For MgGeP2 (I-42d), the task is to tune the biaxial strain in the (100) plane until the maximum zone-centre phonon frequency without LO shift is 403.25 cm⁻¹, within 1.00 cm⁻¹. Each setting is calculated with HISS+SOC in the unnamed code. Only the settings -2, -1, 0, +1 and +2 % are available for runs.

The search begins at 0 %, with a result of 406.83 cm⁻¹.

This is too high. A single run says nothing about which way the value moves, so we tried -1 % as well and got 412.30 cm⁻¹.

From a linear estimate through the last two points, the target lies near +0.7 %. We ran the closest available setting, +1 %, and obtained 401.20 cm⁻¹.

The search ends without a match. The target, 403.25 cm⁻¹, falls between the results for the neighbouring settings 0 % and +1 %, and both lie outside the tolerance. We report +1 %, with 401.20 cm⁻¹, as the closest. A linear interpolation suggests the target would be reached at about +0.6 %.